The target was a mean nearest-neighbour distance of 2.355 Å, within 0.030 Å, among 13 crystals of two elements. Each candidate was calculated separately with PBE in VASP 6.6.1.

Each candidate was listed with its mean atomic mass, which was known beforehand.

| candidate | mean atomic mass (u) |
|---|---|
| Al2Pb (CdI2 type) | 87 |
| Ge7Sn (Pmm2) | 78 |
| MnBi (NiAs type) | 132 |
| ZnAg3 (Cmmm) | 97 |
| Ge4Sn (Imm2) | 82 |
| CsHg2 (cubic Laves) | 178 |
| Hg2O (Pn-3m) | 139 |
| Ni2Si (P6_3/mmc) | 48 |
| Cu5Ru2 (R-3m) | 74 |
| CaIn2 (P6_3/mmc) | 90 |
| AlCu5 (C2/m) | 57 |
| GaP (Pa-3) | 50 |
| AuIr (CsCl type) | 195 |

For crystals of two elements, earlier results showed that the mean nearest-neighbour distance was mostly larger where the mean atomic mass was higher. The search made use of this. The first candidate was AuIr, with a mean nearest-neighbour distance of 2.758 Å. This was too high, so a crystal with a lower mean atomic mass came next: MnBi, with 132 u. It gave 2.875 Å. MnBi did not follow the expected trend. Its result lay further from the target, showing that more than the mean atomic mass mattered, and the search continued from there. A result that high called for a lower mean atomic mass. The next candidate, Cu5Ru2, with a mean atomic mass of 74 u, gave 2.587 Å. The result exceeded the target, and Ni2Si, whose mean atomic mass was 48 u, was chosen for its lower mean atomic mass. It gave 2.337 Å. The result matched the target of 2.355 Å within the tolerance, so this crystal was the one sought.